We want to know at which share of P replaced by Sb the lattice parameter a of GaP (zinc blende) comes to 5.6751 Å, give or take 0.0300 Å. The calculations were done with LDA in GPAW 26.7.0. I should say that runs are possible at 0, 25, 50, 75 and 100 % and at nothing in between.

At 0 %, the first calculation gave 5.4354 Å. Next comes 25 %, with a result of 5.5874 Å. The reason for this choice is that the first run, at an end of the available settings, gave a value that was too low, which leaves only one side open. The linear estimate from the two latest runs is about 39 %. At 50 %, the nearest setting available, the result was 5.7388 Å. So no available setting works here. The results for the neighbouring settings 25 % and 50 % bracket 5.6751 Å, but both miss the tolerance. 50 % is the closer one, giving 5.7388 Å. If we join the two results with a straight line, it reaches 5.6751 Å at about 39 %.